## NiSb2 (Pnnm): setting the density of states near the Fermi level with the biaxial strain in the (001) plane

At what biaxial strain in the (001) plane does the density of states near the Fermi level of NiSb2 (Pnnm) come to 0.420 states/eV per atom, within 0.004 states/eV per atom? Calculations with PBE in GPAW answer this. The available settings are limited to -2.4, -1.2, 0, +1.2 and +2.4 %.

Starting at 0 %, the result is 0.431 states/eV per atom. Too high so far. To see which way the value moves, we make a second run at +2.4 %, which gives 0.486 states/eV per atom. The change took us further from the target, so the next setting is −2.4 %, on the opposite side. It yields 0.400 states/eV per atom. The last two runs, joined by a straight line, put the target at roughly −1.3 %. At −1.2 %, the closest setting to that, the result is 0.418 states/eV per atom. The result falls within the tolerance, so the search is finished after four runs.

The following table gathers every run described so far, listed in the order they were made.

```
strain (%),DOS within 0.2 eV of the Fermi level (states/eV per atom)
0,0.431
2.4,0.486
-2.4,0.400
-1.2,0.418
```